Tuning the density of W3MoS8 (P-6m2) by biaxial strain in the (0001) plane

Aim of this experiment: find the biaxial strain in the (0001) plane that brings the density of W3MoS8 (P-6m2) to 8.0 g/cm³ (tolerance 0.1 g/cm³). Method: LDA, as implemented in SIESTA. Keep in mind that calculations are possible at -4.5, -3, -1.5 and 0 % and at no other settings.

The starting point is -1.5 %, with a result of 7.6 g/cm³.

Known from physics: stretching a crystal usually lowers its density. With the current value too low, the search moves to -3 % and obtains 7.8 g/cm³.

A straight line through the last two runs reaches the target at about -4.5 %. The nearest available setting is -4.5 %, which gives 8.0 g/cm³.

The target is reached within the tolerance after three runs, and the search is complete.

For reference, all runs are collected in the following table in the order they were carried out.

```
strain (%)  density (g/cm³)
-1.5                    7.6
-3                      7.8
-4.5                    8.0
```